This section determines the pressure at which Ti2GeC (P6_3/mmc) has a lattice parameter c of 12.85 Å, within 0.02 Å, using MACE-MPA-0 in MACE. Only the following settings are available for the runs: 0, 3, 6, 9 and 12 GPa.

Starting at 0 GPa, the calculation yields 12.98 Å. So far the value is too high. Since pressure usually shortens the lattice parameters, the next setting lies on the side that corrects this, and 6 GPa gives 12.74 Å. A straight line through the last two runs reaches the target at about 3.3 GPa. The nearest available setting is 3 GPa, which gives 12.84 Å. Since the result falls within the tolerance of the target, the search ends.